This brief looks for the biaxial strain in the (100) plane at which Al6FeMo (C2/m) has an in-plane stress of 3.75 GPa, to within 0.70 GPa. The calculations use LDA and are run with CP2K 2026.2. For reference, the available settings are -2.4, -1.2, +1.2 and +2.4 %, and no others.

A first run is made at −2.4 %. The result is −8.32 GPa.

The value so far is too low. Since more stretching needs more tensile stress, the next run moves to +1.2 %, which gives 3.50 GPa. The value is now close enough to 3.75 GPa, and the search ends after two runs.